### A target band gap among crystals of space group R3m that contain sulfur

Among 10 crystals of space group R3m that contain sulfur, the aim is one with a band gap of 2.0 eV, give or take 0.1 eV. The band gap is calculated with GLLB-SC in GPAW for one candidate after another. These values rest on structures that had already been relaxed with a different method, LDA.

The mean atomic mass of every candidate is already known and is listed below.

| candidate | mean atomic mass (u) |
|---|---|
| Sn4Se3S5 | 72.67 |
| MgHgS2 | 72.25 |
| Zn3CdSe3S | 72.19 |
| Cd3HgTe3S | 119.08 |
| CdPbS2 | 95.93 |
| Mg3CdSe3S | 56.79 |
| Al2CS | 24.51 |
| Be3CdSe3S | 51.05 |
| Cd6Hg2Te6SeS | 122.02 |
| HgPbS2 | 117.98 |

Among crystals of space group R3m that contain sulfur, a higher mean atomic mass has mostly gone together with a smaller band gap in earlier results, and that pattern guides the search. A calculation for Sn4Se3S5 opens the search and yields 1.2 eV. Below the target, then. Next in line is Be3CdSe3S, chosen for its lower mean atomic mass of 51.05 u, and it gives 4.2 eV. A linear estimate aims at a mean atomic mass of about 66.90 u, and Zn3CdSe3S, at 72.19 u, is the nearest candidate remaining. It gives 2.4 eV. The last two points suggest, along a straight line, a mean atomic mass near 76.89 u. Among those left, MgHgS2 is closest at 72.25 u, and its result is 1.9 eV. That matches the target of 2.0 eV, so this crystal is the one sought.